Searching crystals of space group Pnnm for a target volume per atom

The aim is to find, among 13 crystals of space group Pnnm, one whose volume per atom is 6.82 Å³ within 0.60 Å³. Candidates are done one at a time, with PBEsol in the unnamed code. The candidates and their known mean atomic mass are as follows:

```
candidate  mean atomic mass (u)
FeP2                         39
SnO2                         50
B                            11
FeB4                         20
Co2N                         44
FeS2                         40
CoTe2                       105
Al2O3                        20
OsSb2                       145
RuP2                         54
Bi2SO2                       96
NiS2                         41
CaCl2                        37
```

The candidates are crystals of space group Pnnm. In earlier results for such crystals, a higher mean atomic mass mostly went with a larger volume per atom. This rule guides the search. Al2O3 goes first and gives 13.54 Å³. That is too high. The next candidate has a lower mean atomic mass. It is B, at 11 u, and it gives 6.89 Å³. This crystal is the one sought. No further candidates need checking.